### Search among crystals with the fcc structure for a given product of resistivity and mean free path

A product of resistivity and mean free path of 3.7 ×10⁻¹⁶ Ω m², within 0.2 ×10⁻¹⁶ Ω m², is the target for a search among 10 crystals with the fcc structure. The calculations use optB86b-vdW in VASP 6.6.1, one candidate after another.

The following table lists the volume per atom for every candidate, taken from earlier calculations.

| candidate | volume per atom (Å³) |
|---|---|
| Pb | 30.90 |
| Zr | 22.62 |
| Cu | 11.66 |
| Ir | 14.38 |
| Li | 20.58 |
| Hf | 21.87 |
| Ag | 17.09 |
| Rh | 13.74 |
| Ti | 16.88 |
| Ba | 58.55 |

Earlier results for crystals with the fcc structure show that those with a larger volume per atom mostly have a larger product of resistivity and mean free path. This guides the choice among the candidates. First comes Rh. Its product of resistivity and mean free path is 3.2 ×10⁻¹⁶ Ω m². Since the value lies below the target, Ir is chosen next for its larger volume per atom of 14.38 Å³. It yields 3.7 ×10⁻¹⁶ Ω m². The result lies within the tolerance, so this crystal is the one sought. The search took two runs.